Goal: the biaxial strain in the (0001) plane at which the band gap of GaInS2 (R3m) reaches 0.774 eV, within 0.040 eV. Calculations use PBE+D3(BJ) in GPAW 26.7.0. Calculations can be done for -2, -1, 0, +1 and +2 % and for no other settings.

Run 1, at −1 %: 1.156 eV. This is too high. One run does not show which way to go, so a second run is made at 0 %. It gives 0.946 eV. Drawing a straight line through the two latest runs points to about +0.8 %. So the next run is at +1 %, which gives 0.746 eV. The target was 0.774 eV. This result is within the tolerance. No further runs are needed.